**Finding a crystal with a target formation energy among crystals of space group Cm that contain phosphorus**

Here we search among 9 crystals of space group Cm that contain phosphorus for a crystal with a formation energy of -0.338 eV/atom, give or take 0.050 eV/atom. Each candidate is calculated separately with PBEsol in CP2K.

Earlier calculations have already provided the mean nearest-neighbour distance for every candidate, as shown in the table below.

| candidate | mean nearest-neighbour distance (Å) |
|---|---|
| Al8In2As5P5 | 2.43 |
| KPTeH2O3 | 1.57 |
| RbPTeH2O3 | 1.59 |
| CsPTeH2O3 | 1.61 |
| Al2Ga3InP6 | 2.38 |
| Al8In2Sb2As3P5 | 2.45 |
| Al3Ga2InP6 | 2.38 |
| Bi2Sb2P3I3 | 2.76 |
| Al8In2Sb4AsP5 | 2.47 |

To choose among the candidates, we rely on earlier results for crystals of space group Cm that contain phosphorus. In those, a larger mean nearest-neighbour distance has mostly been accompanied by a higher formation energy.

1. A first calculation for Al8In2As5P5 gives -0.433 eV/atom.
2. Since the result is too low, the next candidate should have a larger mean nearest-neighbour distance. Al8In2Sb4AsP5, at 2.47 Å, gives -0.276 eV/atom.
3. This is too high, so we next try a crystal with a smaller mean nearest-neighbour distance: Al8In2Sb2As3P5, whose mean nearest-neighbour distance is 2.45 Å. It gives -0.350 eV/atom.

This crystal therefore meets the target of -0.338 eV/atom within the tolerance, and the search stops after three runs.